Which of 8 films with (001) faces that contain antimony has a surface energy of 0.17 J/m², within 0.03 J/m²? The surface energy is determined for one candidate at a time with SevenNet 0.13.0 using SevenNet-l3i5. For each of the candidates, the mean nearest-neighbour distance has already been calculated in earlier work, and these values are collected in the table below.

```
candidate       crystal structure    film  mean nearest-neighbour distance (Å)
SnSb(001)               rock salt  12.2 Å                               2.9777
NaMgSb(001)                P4/nmm   7.6 Å                               3.0968
CoSbS(001)                  P2_13   5.8 Å                               2.3206
Sb3N5(001)                   Cmcm  15.6 Å                               2.0576
PdSb2(001)                   Pa-3   6.5 Å                               2.6637
PtSb2(001)                   Pa-3   6.5 Å                               2.6666
Ti3Sn2Sb2(001)               C2/m  16.1 Å                               2.8029
RuSbTe(001)                P2_1/c  12.1 Å                               2.6024
```

The choice of candidates was guided by earlier results for films with (001) faces that contain antimony, in which a larger mean nearest-neighbour distance is mostly accompanied by a lower surface energy. Beginning with CoSbS(001), one obtains a surface energy of 0.66 J/m². The value lies above the target, which points to a candidate whose mean nearest-neighbour distance is larger. For Ti3Sn2Sb2(001), with 2.8029 Å, the result is 1.00 J/m². Contrary to the guiding rule, the result for Ti3Sn2Sb2(001) lies further from the target, so factors other than the mean nearest-neighbour distance also play a part. As the result exceeds the target, the search turns to a crystal with a larger mean nearest-neighbour distance, namely NaMgSb(001) (3.0968 Å), and obtains 0.16 J/m². This crystal is therefore the one that was sought, and the search ended there.